**Search of crystals of space group Imma for a set value of band gap**

Calculations with r2SCAN in VASP 6.6.1 are used to find, among 10 crystals of space group Imma, one whose band gap is 1.923 eV within 0.080 eV. Candidates are taken one at a time. Previous calculations give the formation energy for each of the candidates. These values are set out in the table that follows.

\begin{tabular}{lr}
\hline
candidate & formation energy (eV/atom) \\
\hline
Mg3SiO & -1.137 \\
AlBiO3 & -2.292 \\
ZrHfIn2N4 & -0.895 \\
Ca3SiO & -1.645 \\
Sr3SiO & -1.500 \\
Sr2BiSb2P & -0.656 \\
LiBiI4 & -0.965 \\
Sn3PbSeS3 & -0.458 \\
AlCuW & -0.126 \\
LaYZr2O7 & -3.852 \\
\hline
\end{tabular}

Earlier results for crystals of space group Imma show that those with a higher formation energy mostly have a smaller band gap. This trend, which holds for crystals of space group Imma, guides the choice of candidates.

First, Ca3SiO is calculated, giving a band gap of 0.324 eV.

That falls short, so the next candidate is AlBiO3, with a lower formation energy of -2.292 eV/atom. The calculation gives 1.944 eV.

This is the crystal sought, as its value is close enough to 1.923 eV.